At which biaxial strain in the (001) plane does the minimum direct gap of SrCaTaGaO6 (I-4) reach 5.42 eV, within 0.01 eV? mBJ calculations in VASP answer this. The crystal structures were relaxed beforehand with r2SCAN. Calculations are available only at 0, +1.2, +2.4 and +3.6 %.

First run: 0 %, giving 5.46 eV.

A value above the target at the end of the range leaves only one direction open. The run with +1.2 % comes next and gives 5.42 eV.

The result meets the target of 5.42 eV within the tolerance. The search is complete.